# Screening of crystals of three elements for a target density

We searched 13 crystals of three elements for a crystal whose density equals 6.2 g/cm³ to within 0.2 g/cm³, calculating one candidate at a time with PBE in VASP.

The mean atomic mass was already known for every candidate and is listed below.

```
candidate	structure	mean atomic mass (u)
Na4AgS3	I4/mmm	37
SmBeB4	P6/mmm	34
Al3NiPd2	P-3m1	59
Li2WN2	I4/mmm	45
Zr2AlN3	I4/mmm	42
LaAlH6	R-3m	21
Ba2TiO4	F-43m	55
In2TeO2	P-3m1	78
TiAl3Ni2	P1	41
ZrHf2Ge3	I4/mmm	111
WMo3Ge8	Cmmm	88
HfTeSe5	P4/mmm	100
IrSi2Ge2	Immm	79
```

Among crystals of three elements, earlier results showed that the density was mostly higher where the mean atomic mass was higher, and candidates were chosen accordingly.

The first candidate was ZrHf2Ge3, for which the density came out as 7.7 g/cm³. The result was too high, so a crystal with a lower mean atomic mass was chosen next: WMo3Ge8, with a mean atomic mass of 88 u. It gave 9.5 g/cm³. With WMo3Ge8, the value departed from the target, contrary to the guide. Since the mean atomic mass was evidently not the only influence, more candidates were tried. Since the value exceeded the target, the next candidate had a lower mean atomic mass. This was Li2WN2 (45 u), which gave 9.1 g/cm³. The next candidate, LaAlH6, was chosen for its lower mean atomic mass of 21 u, because the previous value was too high. It gave 3.7 g/cm³. The straight line through the previous two results reached the target at a mean atomic mass of about 32 u. Among those left, SmBeB4 was nearest, at 34 u, and its result was 6.2 g/cm³. This crystal was therefore the one sought, and the search ended.